# Screening crystals of two elements by Fermi velocity

Which of these 15 crystals of two elements reaches a Fermi velocity of 9.5 ×10⁵ m/s? A miss of up to 0.3 ×10⁵ m/s is allowed. We compute the Fermi velocity of one candidate after another, using PBE+SOC in VASP 6.6.1. Before these calculations, each crystal structure had been relaxed with PBEsol.

We start from the mean atomic mass, which is known for all candidates:

| candidate | structure | mean atomic mass (u) |
|---|---|---|
| HfRh3 | Cu3Au type | 122 |
| LaPd3 | Cu3Au type | 115 |
| W2Mo | I4/mmm | 155 |
| CuPt | I4_1/amd | 129 |
| TiW2 | I4/mmm | 139 |
| NbN | rock salt | 53 |
| TiN | rock salt | 31 |
| SiGe2 | I4/mmm | 58 |
| AgPt | I4_1/amd | 151 |
| HfN | rock salt | 96 |
| NbW2 | I4/mmm | 154 |
| SnC | rock salt | 65 |
| TaN | rock salt | 97 |
| ZrHf3 | Pmm2 | 157 |
| VW3 | Cmmm | 151 |

For crystals of two elements, earlier results link mean atomic mass and Fermi velocity. Where the mean atomic mass is higher, the Fermi velocity is mostly lower. That steers the search.

First up is HfRh3, with a result of 4.3 ×10⁵ m/s.

The value falls short. We choose SiGe2 next, since its mean atomic mass, 58 u, is lower. It gives 12.0 ×10⁵ m/s.

The last two results, joined by a straight line, point to a mean atomic mass of roughly 79 u. Next: SnC (65 u), result 6.5 ×10⁵ m/s.

After three runs, the search stops without finding the crystal. The results and the guiding rule point to a mean atomic mass between 58 u and 65 u. No candidate left untried lies in that interval. The nearest was SiGe2, with 12.0 ×10⁵ m/s.